At which share of N replaced by C does the lattice parameter b of TaMoN2 (Pmm2) come to 5.025 Å, within 0.005 Å? This is determined below with r2SCAN in the unnamed code. The settings considered here are restricted to 0, 16.7, 66.7, 83.3 and 100 %.

An initial run is made at 16.7 % and results in 5.037 Å. The value is too high. To determine which way the setting should be changed, a further run is performed at 66.7 %, which gives 5.095 Å. From a straight line through the two most recent results, the target is expected at about 6 %. The run is made at 0 %, the nearest available setting, and gives 5.024 Å. The target is thus reached within the tolerance, and the search was completed after three runs.